We seek the shear strain between [110] and [001] that brings the minimum direct gap of SiC (zinc blende) to 5.76 eV. The tolerance is 0.01 eV. Calculations use HSE06 in VASP 6.6.1. The crystal structures were relaxed with r2SCAN beforehand. Calculations are available only at 0, +0.75, +1.5 and +2.25 %.

Run one uses +2.25 % and gives 5.59 eV. The search began at an end of the available settings. That result falls short of the target. The next candidate is +0.75 %, on the only side left. It yields 5.70 eV. A straight line through the last two runs reaches the target at about −0.07 %. The nearest available setting is 0 %. It gives 5.75 eV. The tolerance is met, and the search ends here.